To find the biaxial strain in the (010) plane that brings the in-plane stress of Mg2SiGeN4 (P2_1) to 3.6 GPa (within 0.4 GPa), I ran a series of PET-OMAD-S calculations in UPET. I can only run the calculations at -1, -0.5, +0.5 and +1 %, so the answer has to come from one of those settings.

First I tried +0.5 %. That gives 1.8 GPa. The result so far is too low, and more stretching needs more tensile stress. That points to +1 %, and the run there gave 3.5 GPa. That meets the target within the tolerance, after two runs.